# Setting the mean nearest-neighbour distance of CdTe (wurtzite): a search over pressure

At which pressure does the mean nearest-neighbour distance of CdTe (wurtzite) reach 2.852 Å, within 0.002 Å? This is answered with PBE calculations in Quantum ESPRESSO. Runs are available only at 0, 0.5, 1 and 1.5 GPa.

At 0 GPa the result is 2.864 Å.

Pressure usually brings the atoms closer together. With the value too high, the next run uses 1 GPa and gives 2.839 Å.

A straight line through the last two runs reaches the target at about 0.48 GPa. The nearest available setting, 0.5 GPa, gives 2.851 Å.

This is within tolerance. The search ends.

Complete run log, in sequence:

| pressure (GPa) | mean nearest-neighbour distance (Å) |
|---|---|
| 0 | 2.864 |
| 1 | 2.839 |
| 0.5 | 2.851 |